Among 16 crystals of three elements, find one with a maximum zone-centre phonon frequency without LO shift of 222.03 cm⁻¹ to within 30.00 cm⁻¹. Each candidate needs its own PBE calculation in VASP.

For each candidate we already have the mean atomic mass:

| candidate | mean atomic mass (u) |
|---|---|
| NaAgSe (I4/mmm) | 69.94 |
| NiPtTe2 (P-3m1) | 127.24 |
| In4As3P (I-42m) | 89.38 |
| BaLiBi (P-62m) | 117.75 |
| In2CO (P-6m2) | 64.41 |
| GaBiN2 (P3m1) | 76.68 |
| Hf2Ta3C5 (I4/mmm) | 95.99 |
| SrZn2Si2 (Imm2) | 54.91 |
| Lu2InN3 (Immm) | 84.46 |
| CaAl2C2 (P2/m) | 23.61 |
| YHF (half-Heusler) | 36.30 |
| CdPdO2 (Pmna) | 62.71 |
| Ta2SiGe (Pmmm) | 115.65 |
| YPdGe (half-Heusler) | 89.32 |
| PtOsO4 (Cmmm) | 74.88 |
| La4Bi3Sb (Pm-3m) | 163.04 |

We use a rule from earlier results for crystals of three elements. A higher mean atomic mass usually comes with a lower maximum zone-centre phonon frequency without LO shift. This guides the choice.

The first candidate is In4As3P. Its maximum zone-centre phonon frequency without LO shift comes out at 287.04 cm⁻¹. Too high. The next candidate should have a higher mean atomic mass. We take Hf2Ta3C5 (95.99 u), which gives 636.85 cm⁻¹. The result for Hf2Ta3C5 moved away from the target, against the rule of thumb. So the mean atomic mass is not all that counts. We carry on. A higher mean atomic mass should bring the value down. So we try La4Bi3Sb, at 163.04 u. The result is 116.76 cm⁻¹. The result is below the target. We move to NiPtTe2, with a lower mean atomic mass of 127.24 u. Its result is 181.19 cm⁻¹. A straight line through the last two results puts the target at a mean atomic mass of about 104.55 u. Of the candidates left, Ta2SiGe comes nearest, at 115.65 u, and it gave 344.72 cm⁻¹. The last two results, joined by a straight line, point to a mean atomic mass of roughly 124.35 u. Next: BaLiBi (117.75 u), result 234.14 cm⁻¹. This is the crystal we were looking for.